At what biaxial strain in the (001) plane does the density of Ta3Nb2C5 (C2/m) come to 11.85 g/cm³, within 0.04 g/cm³? To answer this, we carried out PBE calculations with VASP. Only the settings -2.4, -1.2, 0, +1.2 and +2.4 % are accessible in these calculations.

Starting at 0 %, we obtain 11.65 g/cm³. At this point the value is too low. It is known that stretching a crystal usually lowers its density. Following this, we chose -2.4 %, which gives 12.06 g/cm³. The linear estimate based on the last two runs is about -1.2 %. At -1.2 %, the nearest setting available, the result is 11.85 g/cm³. With this, the target of 11.85 g/cm³ is met within the tolerance, and the search is finished after three runs.